## Finding the pressure that gives AgCl (rock salt) a chosen minimum direct gap

For AgCl (rock salt), the minimum direct gap should reach 2.835 eV, within 0.006 eV. The task is to find the pressure at which this happens. Each run is a PBEsol+SOC calculation in GPAW. The crystal structures had been relaxed with r2SCAN before these calculations. Runs are possible only at the following settings: 0, 0.5, 1, 1.5 and 2 GPa.

I started at 0 GPa. This gives 2.803 eV. The first result, taken at the outermost setting, was under the target. The search can only move one way from there, so 0.5 GPa followed, giving 2.834 eV. This meets the target of 2.835 eV. The answer is 0.5 GPa, with 2.834 eV. It took two runs in total.